The question addressed here is which share of Se replaced by S gives Sb2TeSe2 (R3m) a lattice parameter b of 4.009 Å, with a tolerance of 0.005 Å. The answer is obtained from PBE+D3(BJ) calculations in VASP 6.6.1. Calculations are available only at the following settings: 0, 25, 50, 75 and 100 %.

An initial calculation at 25 % yields 4.080 Å. The result lies above the target. To establish which way the value moves, a further run is made at 50 %. It yields 4.056 Å. From the last two points, a linear estimate puts the target at roughly 99 %. Using 100 %, the nearest available setting, the calculation gives 4.009 Å. As this lies within the tolerance, the search terminates here.